We have 9 crystals that contain cobalt. We look for one with a density of 7.7 g/cm³, within 0.2 g/cm³. Each candidate is calculated separately with PBEsol, using VASP.

The mean atomic mass of each candidate is already known. It is listed below.

| candidate | structure | mean atomic mass (u) |
|---|---|---|
| TaNb2Co3SiGe2 | Amm2 | 79.66 |
| CoPt | NiAs type | 127.01 |
| Al6CoRu3 | P3m1 | 52.40 |
| CoPd2RuSi8 | P4mm | 49.79 |
| Co2NiPdSn4 | P-3m1 | 94.73 |
| Al2Co3Mo | P4/mmm | 54.45 |
| Nb3Co | Pm-3n | 84.41 |
| Fe4Co3Ni | Pmm2 | 57.36 |
| CoRu | P2/m | 80.00 |

What do earlier results tell us? For crystals that contain cobalt, the density is mostly higher when the mean atomic mass is higher. We pick candidates with this in mind.

Start with Fe4Co3Ni. Its density is 8.8 g/cm³.

We are too high. A crystal with a lower mean atomic mass should help. CoPd2RuSi8 has 49.79 u and gives 5.7 g/cm³.

Draw a straight line through the last two points. It meets the target near a mean atomic mass of 54.67 u. The closest remaining candidate is Al2Co3Mo (54.45 u). The result is 7.8 g/cm³.

This crystal meets the target of 7.7 g/cm³. We stop after three runs.